Our target is a volume per atom of 10.524 Å³ for ZrHfTi2O8 (Pm), within 0.010 Å³. We vary the strain along [010] under uniaxial stress and calculate each setting with PBEsol in VASP 6.6.1. We restrict the search to -1.5, 0, +1.5 and +3 %, since the setup allows runs at these settings only.

We start at 0 % and get 10.615 Å³.

The last run leaves the value too high. It is known that stretching a crystal usually gives it more volume. Accordingly, the next run takes -1.5 %, giving 10.529 Å³. This lies within the tolerance, and the search closes after two runs.